# Screening of crystals of space group P6_3/mmc for a chosen value of the basal-plane thermal expansion coefficient at 300 K

Which of 13 crystals of space group P6_3/mmc reaches a basal-plane thermal expansion coefficient at 300 K of 18.3 ×10⁻⁶/K within 1.0 ×10⁻⁶/K? I address this with PBEsol calculations in VASP 6.6.1, one candidate after another.

For each candidate, earlier calculations provide the bulk modulus, which I list below.

```json
[
  {"candidate": "SrLiP", "bulk modulus (GPa)": 48},
  {"candidate": "GaAgO2", "bulk modulus (GPa)": 156},
  {"candidate": "ScInO3", "bulk modulus (GPa)": 165},
  {"candidate": "KNbO2", "bulk modulus (GPa)": 153},
  {"candidate": "AlAgO2", "bulk modulus (GPa)": 171},
  {"candidate": "RbAuTe", "bulk modulus (GPa)": 32},
  {"candidate": "BaAgAs", "bulk modulus (GPa)": 52},
  {"candidate": "Ti2Sn", "bulk modulus (GPa)": 125},
  {"candidate": "K3As", "bulk modulus (GPa)": 14},
  {"candidate": "BaLiBi", "bulk modulus (GPa)": 30},
  {"candidate": "Rh", "bulk modulus (GPa)": 296},
  {"candidate": "K3Sb", "bulk modulus (GPa)": 13},
  {"candidate": "InAgO2", "bulk modulus (GPa)": 124}
]
```

Earlier results for crystals of space group P6_3/mmc show that those with a higher bulk modulus mostly have a smaller basal-plane thermal expansion coefficient at 300 K. I use this trend to guide the choice of the next candidate.

For the first candidate, BaAgAs, the calculation gives 13.5 ×10⁻⁶/K.

Too low. A crystal with a lower bulk modulus comes next, namely K3Sb at 13 GPa, which gives 31.1 ×10⁻⁶/K.

A straight line through the last two results puts the target at a bulk modulus of about 41 GPa. Of the remaining candidates, SrLiP (48 GPa) comes closest and gives 18.8 ×10⁻⁶/K.

This crystal matches the target of 18.3 ×10⁻⁶/K within the tolerance, so it is the one I was looking for. The search took three runs.